This search looked for a crystal among 10 crystals that contain carbon whose formation energy was −0.2664 eV/atom to within 0.0500 eV/atom. Each candidate was calculated separately with PBE in CP2K.

Values of volume per atom for each candidate, taken from earlier calculations, were as follows.

```
candidate	structure	volume per atom (Å³)
ZrHf3C2N2	Pm	12.1
Si2Ge3SnPbC	Pm	23.7
TiCrCN	Pmmm	9.4
Si3Ge2PbC2	Cmm2	17.5
V4ZnPbC2	P-6m2	13.5
ZnGeCS	Pmm2	16.2
VGaC2	P3m1	12.4
Ta2GeSnC2	P3m1	17.4
Hf3Nb3Al2C4	P3m1	14.3
TaW4C5	P-6m2	10.6
```

For crystals that contain carbon, earlier results indicated that formation energy mostly rose with volume per atom, with a larger volume per atom giving a higher formation energy. Candidates were chosen accordingly.

Starting with TiCrCN, the result was −0.7987 eV/atom.

The value was too low. The search moved to a larger volume per atom with VGaC2 (12.4 Å³), which gave 0.4134 eV/atom.

The last two results, joined by a straight line, suggested a volume per atom of about 10.7 Å³. The next run was therefore for TaW4C5, at 10.6 Å³, and gave −0.2522 eV/atom.

This crystal was within the tolerance of the target, and the search ended after three runs.